Calculations with r2SCAN0 in VASP 6.6.1, made for one candidate at a time, are to find which of 9 crystals that contain nitrogen has a minimum direct gap of 1.76 eV, within 0.07 eV. All structures used here had first been relaxed with r2SCAN. The candidates and their known mean atomic masses are as follows.

\begin{tabular}{lr}
\hline
candidate & mean atomic mass (u) \\
\hline
YN (P6\_3/mmc) & 51.5 \\
GaIn2N3 (P3m1) & 56.9 \\
Hf2SiN4 (spinel) & 63.0 \\
AlIn2N3 (C2/m) & 49.8 \\
Al3AsPN (Imm2) & 33.5 \\
InB2PN2 (P3m1) & 32.6 \\
GaIn4N5 (I-4) & 59.9 \\
GaBPN (Pmc2\_1) & 31.4 \\
CuAgC4N6 (Amm2) & 25.3 \\
\hline
\end{tabular}

The choice of candidates rests on earlier results for crystals that contain nitrogen: in these, a higher mean atomic mass usually comes with a smaller minimum direct gap. The calculation for the first candidate, Hf2SiN4, yields 1.01 eV. The result is too low. The next candidate therefore has a lower mean atomic mass: YN, at 51.5 u, which gives 2.97 eV. The last two results, joined by a straight line, point to a mean atomic mass of about 58.6 u. The next candidate is GaIn4N5, whose mean atomic mass of 59.9 u comes closest, and it gives 1.77 eV. The value matches 1.76 eV within the tolerance, so this is the crystal sought.